The task is to find the strain along [100] under uniaxial stress at which Ti2N (rutile) has a volume per atom of 12.16 Å³, to within 0.01 Å³. The calculations use MACE-MPA-0 in MACE 0.3.16. The runs were limited to -3, -1.5, 0, +1.5 and +3 %, and any answer has to be chosen from among these settings.

A first calculation at 0 % yields 12.31 Å³. The value so far is too high. Since stretching a crystal usually gives it more volume, the next setting to try is −3 %, which gives 12.16 Å³. This meets the target within the tolerance, and the search stops after two runs.